We want to find, among 12 crystals that contain scandium, one whose effective hole mass is 1.523 mₑ to within 0.090 mₑ. Each candidate is calculated in turn with PBEsol in GPAW. Earlier calculations already give the band gap of each candidate, as listed in the table below.

```
candidate          band gap (eV)
ScBN2 (R3m)                 2.45
LaYScBiO6 (Pm)              1.99
Sc2GaInO6 (P-3m1)           2.07
RbScH4 (I-4m2)              0.47
ScGaN2 (R-3m)               1.39
YScAl2N4 (Cmmm)             0.68
YScAl2O6 (Fm-3m)            1.75
Sc2TaNbO8 (P1)              2.73
Lu2ScTaO7 (Ama2)            3.30
ScAl2InO6 (P-3m1)           2.93
Sc3TaO7 (C222_1)            3.38
ScGe2BiTe4Se (Cm)           0.56
```

For crystals that contain scandium, earlier results suggest that the band gap and the effective hole mass mostly rise together, so those with a larger band gap tend to have a larger effective hole mass. This guides the choice.

A first calculation for ScGaN2 gives an effective hole mass of 0.631 mₑ. Below target. The next choice is Sc2GaInO6, with a larger band gap of 2.07 eV. Its result is 0.659 mₑ. Below target. A candidate with a larger band gap is taken: ScAl2InO6, band gap = 2.93 eV, giving 1.572 mₑ. Since the result agrees with the target value, 1.523 mₑ, within the tolerance, this is the crystal we wanted.